For 13 crystals of three elements, the task is to find one whose effective hole mass equals 0.708 mₑ within 0.050 mₑ, by calculating the effective hole mass of single candidates in CP2K with optB88-vdW. The crystal structures used here had previously been relaxed with PBE.

The table below lists the band gap of the candidates, as determined in earlier calculations.

| candidate | band gap (eV) |
|---|---|
| ScTaO4 (P2_1/c) | 3.73 |
| Si4SnC5 (R3m) | 0.72 |
| Zr3Sn3N8 (Imm2) | 0.94 |
| Cd4SeS3 (P3m1) | 0.63 |
| Al4PN3 (Pm) | 0.62 |
| Mg2Pb3Se5 (I4/mmm) | 0.70 |
| Al3InAs4 (R3m) | 0.77 |
| Si4GeC5 (P3m1) | 2.15 |
| Sc5Al3N8 (P2/m) | 0.56 |
| MgCdTe2 (P3m1) | 0.90 |
| CsAu2I3 (Cmcm) | 1.41 |
| CsAu2Br3 (Cmcm) | 1.29 |
| Sr3Ti2O7 (I4/mmm) | 1.91 |

In earlier results for crystals of three elements, the band gap and the effective hole mass mostly rise together: a larger band gap goes with a larger effective hole mass. This trend is used in selecting the next candidate.

1. CsAu2Br3 was calculated first and yielded 1.087 mₑ.
2. As the last result is too high, Mg2Pb3Se5, with a smaller band gap (0.70 eV), was calculated next and gave 0.209 mₑ.
3. A straight line through the last two results put the target at a band gap of about 1.04 eV. Of the remaining candidates, Zr3Sn3N8 came nearest (0.94 eV) and gave 0.725 mₑ.

With this result inside the tolerance, the search among the crystals was concluded after three runs.